### Screening crystals of space group R-3m for a given formation energy

This section identifies which of 10 crystals of space group R-3m reaches a formation energy of -2.3832 eV/atom to within 0.0800 eV/atom. Each candidate is calculated in turn with SevenNet-l3i5 in SevenNet.

The candidates and their known mean atomic mass are as follows.

| candidate | mean atomic mass (u) |
|---|---|
| YAgO2 | 57 |
| Pd3Bi2O2 | 110 |
| LaTaS2O2 | 69 |
| SnSiO4 | 35 |
| TiNiSi4 | 36 |
| GaCuF4 | 35 |
| ZrNb3C4 | 52 |
| Sn5Te2S3 | 94 |
| Hf3Ge3N8 | 62 |
| LiHF2 | 11 |

Earlier results for crystals of space group R-3m show that those with a higher mean atomic mass mostly have a higher formation energy. This guides the choice of candidates.

As the first candidate, Sn5Te2S3 has a formation energy of -0.3478 eV/atom. Being above the target, the result calls for a lower mean atomic mass. The next candidate, SnSiO4 at 35 u, gives -1.9856 eV/atom. A straight line through the last two results puts the target at a mean atomic mass of about 21 u. Of the remaining candidates, LiHF2 comes nearest (11 u), and it gives -2.3369 eV/atom. This crystal meets the target, and no further candidates are examined.